In this section, the biaxial strain in the (110) plane was sought at which the in-plane stress of AlP (zinc blende) reached 1.362 GPa to within 0.200 GPa. The runs were made with LDA in SIESTA. Calculations could be performed at -1, -0.5, +0.5 and +1 %, and at these settings alone.

The value obtained in the first run, at +0.5 %, was 0.884 GPa.

So far the result had been too low. It is known that more stretching needs more tensile stress. The search therefore moved to +1 %, and this gave 1.754 GPa.

+0.5 % and +1 % were neighbouring settings, and the target of 1.362 GPa lay between their results, yet neither came within the tolerance. The closer was +1 %, with 1.754 GPa. A straight line between the two results reached the target at about +0.77 %.